The aim of this series is to determine at which strain along [111] under uniaxial stress the maximum zone-centre phonon frequency without LO shift of Si (diamond) reaches 521 cm⁻¹, within 1 cm⁻¹. Calculations with WC in SIESTA are used to answer this. Runs are possible at -1, 0, +1 and +2 % and at no other settings.

The initial run was made at 0 % and produced 516 cm⁻¹.

As the value is too low and the direction of the dependence is not yet known, a second run followed at -1 %, with the result 521 cm⁻¹.

The result is within the tolerance, so no further runs are required.